## Picking one of the films with (010) faces that contain tellurium by its ionisation energy

The question here is which of 12 films with (010) faces that contain tellurium has an ionisation energy of 5.29 eV, within 0.05 eV, where the ionisation energy is calculated with r2SCAN in VASP one candidate at a time.

From previous calculations we already know the band gap of each candidate. These values are listed here.

```
candidate         crystal structure    film  band gap (eV)
Sc2GeTe3Se(010)                Imm2   8.7 Å            0.5
Sc2Ge2Te4Se(010)                 Cm   5.8 Å            1.6
ZnBeHgTe3(010)                   Cm   6.4 Å            1.8
Zn5TeSeS3(010)                 Imm2   7.9 Å            2.0
GeSnTe2(010)                     Cm  12.9 Å            0.8
Mg3ZnCd2Te6(010)                 Cm   6.8 Å            2.3
Sn2Te5(010)                    C2/m   4.3 Å            1.2
MgCd2Te2Se(010)                  Cm   6.7 Å            2.3
Zn5HgTe6(010)                    Cm  19.5 Å            1.5
PbTe(010)                 NiAs type  11.6 Å            0.7
LaAsTe(010)                    Pnma   8.3 Å            0.9
SnPb4Te2S3(010)                I4mm   6.2 Å            0.8
```

To pick candidates, we rely on what earlier results for films with (010) faces that contain tellurium show: those with a larger band gap mostly also have a higher ionisation energy.

1. The search begins with LaAsTe(010), at 4.30 eV.
2. Below target. A candidate with a larger band gap is taken: Zn5TeSeS3(010), band gap = 2.0 eV, giving 5.38 eV.
3. Drawing a straight line through the two latest results suggests a band gap of roughly 1.9 eV. The closest remaining crystal is ZnBeHgTe3(010), at 1.8 eV, which yields 5.44 eV.
4. With ZnBeHgTe3(010) the value moved the wrong way, so factors other than the band gap must play a part. The search goes on. Because the result is too high, we choose Sc2Ge2Te4Se(010) next, whose band gap of 1.6 eV is smaller. Its value is 5.25 eV.

This is the crystal we were looking for, so the search ends here, after four runs.